Search over pressure for a chosen volume per atom of NbW2Mo (Pm)

Which pressure gives NbW2Mo (Pm) a volume per atom of 16.07 Å³, within 0.02 Å³? Each run is an r2SCAN calculation in GPAW. The available settings are 0, 2, 4 and 6 GPa, and no runs can be made at other values.

The first run, at 0 GPa, gives 16.31 Å³.

The value so far is too high. Since pressure lowers the volume per atom, the next setting is 4 GPa, which gives 16.08 Å³.

That is near enough to 16.07 Å³, so the search ends after two runs.